### Finding the strain along [100] under uniaxial stress at which YScTa2O8 (P2) reaches a target transverse strain

Here the strain along [100] under uniaxial stress is varied until the transverse strain of YScTa2O8 (P2) comes to 0.657 %, allowing 0.100 % either way. Each run is an LDA calculation in VASP. Only the following settings can be run: -1.5, -0.75, +0.75 and +1.5 %.

The first calculation is at −1.5 % and yields 1.235 %.

So far the result is too high, and because a crystal that is stretched in one direction usually shrinks across it, the search moves to −0.75 %. That run gives 0.669 %. That is within tolerance of the target, so the search stops here.